Using PBE in SIESTA 5.4.2, the shear modulus is calculated for one candidate after another, in order to find which of 13 crystals of three elements reaches 85.8 GPa within 3.0 GPa. Earlier calculations provide the mean nearest-neighbour distance for every candidate, as shown below.

| candidate | mean nearest-neighbour distance (Å) |
|---|---|
| LaOF (half-Heusler) | 2.499 |
| Zn3BeS4 (P3m1) | 2.272 |
| TiWO4 (Cmmm) | 1.991 |
| HfGeO4 (Cmmm) | 1.975 |
| NaCdP (P6_3mc) | 2.659 |
| YIn2N3 (Immm) | 2.366 |
| NbNiSi (half-Heusler) | 2.461 |
| Co3PtSi4 (R3) | 2.371 |
| ScInN2 (P3m1) | 2.134 |
| Li2MgHg (P4/mmm) | 2.913 |
| Zr3SnC4 (P-43m) | 2.208 |
| FeAgAs (P4/nmm) | 2.468 |
| CdHgS2 (R3m) | 2.588 |

The choice is guided by earlier results for crystals of three elements: where the mean nearest-neighbour distance is larger, the shear modulus mostly takes a smaller value.

1. The search begins with Li2MgHg. Its shear modulus is calculated to be 18.0 GPa.
2. The value is too low. Taking YIn2N3 next, whose mean nearest-neighbour distance is 2.366 Å and thus smaller, gives 86.8 GPa.

This crystal is therefore the one sought, and the search ends.